The transverse speed of sound of crystals of four elements: locating a target value

Among 14 crystals of four elements, one is to be found whose transverse speed of sound equals 4.16 km/s within a tolerance of 0.09 km/s. The candidates are calculated one after another, with PET-MAD-S 1.6 in UPET. Earlier calculations give the volume per atom of the candidates, which is tabulated below.

| candidate | structure | volume per atom (Å³) |
|---|---|---|
| Cd5HgTe4Se2 | P3m1 | 33.15 |
| ZrHfTi2N4 | Cm | 10.81 |
| Nb2V2CN3 | Cmmm | 9.96 |
| Ga3In2SbAs4 | R3m | 26.26 |
| In4AsP2N | P-42m | 23.38 |
| MgCu2GeSe4 | I-42m | 22.70 |
| Al6GaSbAs6 | Cm | 23.78 |
| Si2Ge2SnC | Cm | 18.73 |
| Ti6AlInC2 | Fm-3m | 14.80 |
| ZnCdHgS3 | P3m1 | 23.60 |
| HfTiMoSi6 | P2 | 14.29 |
| Hf2TiCN2 | Pm | 11.26 |
| GaB2SbAs2 | P3m1 | 18.07 |
| ZnCdSeS | P3m1 | 24.05 |

For crystals of four elements, earlier results indicate that the transverse speed of sound is mostly lower where the volume per atom is larger. This trend is used in choosing the next candidate.

In4AsP2N is calculated first. The result is 2.33 km/s. Since the result falls short of the target, the next candidate should have a smaller volume per atom. ZrHfTi2N4 is chosen (10.81 Å³), and 4.17 km/s is obtained. The search is concluded here, as this crystal gives the required value.